Which of 10 crystals that contain lead gives an effective electron mass of 0.61 mₑ? We accept results within 0.01 mₑ. Calculations use r2SCAN in VASP 6.6.1, one candidate at a time. Structure relaxation was done separately, with LDA.

For each candidate, the minimum direct gap is known from earlier calculations. The table lists these values.

\begin{tabular}{lr}
\hline
candidate & minimum direct gap (eV) \\
\hline
BaZr2PbO6 (Cm) & 4.4 \\
MgPbSe2 (R3m) & 1.9 \\
BaZr2PbO6 (Cmmm) & 3.8 \\
ZrSnPb2O6 (P4mm) & 3.1 \\
Pb3AsPO8 (R3m) & 3.8 \\
Si5PbN8 (Pm) & 2.1 \\
ZrSnPb2O6 (R3m) & 3.5 \\
La2HfPbO6 (P2\_1/c) & 3.2 \\
Ba2TiPbO6 (Amm2) & 1.7 \\
BaZr2PbO6 (Pmm2) & 4.2 \\
\hline
\end{tabular}

For crystals that contain lead, earlier results link minimum direct gap and effective electron mass. A larger minimum direct gap usually means a larger effective electron mass. The choice follows that link. For ZrSnPb2O6 (P4mm), the first candidate, we get 0.34 mₑ. The value falls short. BaZr2PbO6 (Cm) has a larger minimum direct gap, namely 4.4 eV. We calculate it and get 0.64 mₑ. The last two results suggest, by a straight line, a minimum direct gap of about 4.3 eV. Among those left, BaZr2PbO6 (Pmm2) is nearest with 4.2 eV. It yields 0.68 mₑ. The result for BaZr2PbO6 (Pmm2) moved away from the target, against the rule of thumb. So the minimum direct gap is not all that matters. Since the value is too high, we look for a smaller minimum direct gap. BaZr2PbO6 (Cmmm) has 3.8 eV. It gives 0.61 mₑ. This is the crystal the search was after. It took four runs to find it.